Which of 11 crystals of space group C2/m has a Debye temperature of 295.18 K, within 5.00 K? We calculate the Debye temperature candidate by candidate with MEAM in LAMMPS.

The following table gives the mean nearest-neighbour distance of the candidates, as obtained in earlier calculations.

\begin{tabular}{lr}
\hline
candidate & mean nearest-neighbour distance (Å) \\
\hline
CoNi5 & 2.49 \\
Co2Cu & 2.50 \\
MnFeCo2Ni4 & 2.51 \\
NiPd & 2.59 \\
CoCu4 & 2.54 \\
MnFe3Ni8 & 2.50 \\
Co3Ni2 & 2.49 \\
CoPt & 2.62 \\
MnFe2Co & 2.44 \\
NiCu6 & 2.53 \\
MnCoNi6 & 2.49 \\
\hline
\end{tabular}

Among crystals of space group C2/m, a larger mean nearest-neighbour distance has mostly gone together with a lower Debye temperature in earlier results, and the search makes use of this.

For MnCoNi6, the first candidate, we obtain a Debye temperature of 456.62 K.

To lower the result, we pick CoPt, whose mean nearest-neighbour distance is larger at 2.62 Å. The calculation gives 298.36 K.

With its value inside the tolerance around the target of 295.18 K, this crystal completes the search after two runs.